The goal is a lattice parameter c of 5.441 Å for Si2SnO6 (C2), with a tolerance of 0.010 Å. We vary the pressure and calculate each case with LDA in VASP 6.6.1. Not every setting can be computed. The runs are limited to 0, 4, 8 and 16 GPa.

At 0 GPa, the starting point, the value comes out as 5.610 Å.

Here the result is too high. Since pressure usually shortens the lattice parameters, we can tell where to look rather than guess. The next run uses 8 GPa, and it yields 5.448 Å. That value is near enough to the target, so we stop after two runs.